The aim is to find the volume per atom at which BP (zinc blende) has a pressure of 4 GPa to within 1 GPa. Each run is a revPBE+D3(BJ) calculation in VASP 6.6.1. The accessible settings are limited to 10.981, 11.214, 11.448 and 11.915 Å³.

The first run, at 11.214 Å³, gives 0 GPa.

The value so far is too low. Since a smaller volume means a higher pressure, the next run uses 10.981 Å³, which gives 4 GPa. This meets the target within the tolerance, which ends the search.